At what biaxial strain in the (0001) plane does the density of GeBi3SbTe7 (P3m1) come to 7.30 g/cm³, give or take 0.01 g/cm³? This search answers the question with rev-vdW-DF2 calculations run in VASP. Runs are available at -4.5, -3, -1.5 and 0 % and at no other settings.

The search opens with a run at 0 %, which gives 7.21 g/cm³.
The value obtained so far is too low. Since stretching a crystal usually lowers its density, the next run uses -1.5 %, which gives 7.30 g/cm³.
That is within the tolerance, and the search stops here, after two runs in total.